Screening crystals of three elements by density

Question: which of 8 crystals of three elements has a density of 5.0 g/cm³, within 0.1 g/cm³? The density is calculated one candidate at a time with PET-MAD-S 1.6+D3(BJ) in UPET. Known mean atomic mass of each candidate:

| candidate | mean atomic mass (u) |
|---|---|
| LiSbS2 (P-3m1) | 48.2 |
| ZnCO3 (R-3c) | 25.1 |
| WTeSe (P6_3mc) | 130.1 |
| MgSn5O6 (P4mm) | 59.5 |
| MgZn3O4 (Amm2) | 35.6 |
| In2CS (P3m1) | 68.4 |
| Ga2PN (Pmc2_1) | 46.1 |
| Mo4SeS7 (Cm) | 57.3 |

Earlier results for crystals of three elements show that those with a higher mean atomic mass mostly have a higher density. This guides the choice of the next candidate.

First candidate: MgSn5O6, density 5.6 g/cm³. Too high, so a crystal with a lower mean atomic mass is next: Ga2PN (mean atomic mass 46.1 u). It gives 5.0 g/cm³. This crystal is the one that was looked for, and the search ends.